Selecting a crystal by its density from among crystals that contain zinc

Calculations with r2SCAN in GPAW are used to identify which of 11 crystals that contain zinc has a density of 3.581 g/cm³, to within 0.100 g/cm³. They are done one candidate at a time.

The mean atomic mass is already known for each candidate and is listed below.

| candidate | mean atomic mass (u) |
|---|---|
| K6ZnSe4 (P6_3mc) | 56.0 |
| Zn2PCl (P3m1) | 49.3 |
| Y2ZnSe4 (spinel) | 79.9 |
| Zn2Cd2SeS3 (P3m1) | 66.3 |
| Zn3As2 (Pn-3m) | 69.2 |
| MgZnCo2F10 (C2) | 28.4 |
| ZnCd2HgSe4 (P3m1) | 100.8 |
| Zn2Pb2As3P (C2) | 100.1 |
| Mg3ZnSe4 (P4/mmm) | 56.8 |
| Mg6ZnCdO8 (P2/m) | 28.2 |
| Mg2Zn2Te3Se (Fmm2) | 80.1 |

Since earlier results for crystals that contain zinc show that a higher mean atomic mass mostly comes with a higher density, the candidates are chosen with this in mind.

Starting with Y2ZnSe4, the density is found to be 4.954 g/cm³. This is too high, so a crystal with a lower mean atomic mass is chosen next: Zn2PCl, with a mean atomic mass of 49.3 u. It gives 3.639 g/cm³. The result falls within the tolerance, and the search among the crystals stops here after two runs.